I looked for the strain along [0001] under uniaxial stress at which Ga2PN (P3m1) has a maximum zone-centre phonon frequency without LO shift of 585 cm⁻¹, within 2 cm⁻¹. The runs used r2SCAN in the unnamed code. Keep in mind that the settings are limited to -1.2, 0, +1.2 and +2.4 %.

At 0 %, the result was 578 cm⁻¹. That was below the target, and one run can't show the direction. A second run at +1.2 % gave 565 cm⁻¹.

A linear estimate from the last two runs puts the target near -0.6 %. I used -1.2 %, the closest setting available. The result was 590 cm⁻¹. Between -1.2 % and 0 % there is no other setting. The target of 585 cm⁻¹ is between their results, yet neither is within the tolerance. So I stop here. The closest is -1.2 %, at 590 cm⁻¹. Interpolating gives about -0.7 %.